Calculations with r2SCAN+D4 in VASP 6.6.1, one candidate at a time, are used to find which of 13 crystals that contain tellurium has a band gap of 1.89 eV, allowing 0.08 eV. These calculations started from structures already relaxed with PBEsol. The following table gives the known mean atomic mass for every candidate.

```
candidate           mean atomic mass (u)
Cd2HgTeS2 (P3m1)                   102.9
ZnTe (zinc blende)                  96.5
HgTe (zinc blende)                 164.1
Cs2SiTe4 (P-1)                     114.9
EuTe (rock salt)                   139.8
BiSb3Te4Se2 (Cm)                   124.3
Hg4TeS3 (I-42m)                    128.3
ZnCdTe2 (I-42d)                    108.2
CdTe (zinc blende)                 120.0
ZnCd2HgTe4 (I-4)                   125.1
La8Te (P-62m)                      137.7
Hg4TeS3 (P-4m2)                    128.3
ZnBeTe2 (P-4m2)                     82.4
```

For crystals that contain tellurium, previous calculations show that those with a higher mean atomic mass usually have a smaller band gap, and the search makes use of this trend.

To start with, Hg4TeS3 (P-4m2) is calculated and gives 0.00 eV.

That is too low, so the next candidate should have a lower mean atomic mass: ZnTe, with 96.5 u. It gives 1.91 eV.

With that, the target of 1.89 eV is met within the tolerance, and the search has found its crystal after two runs.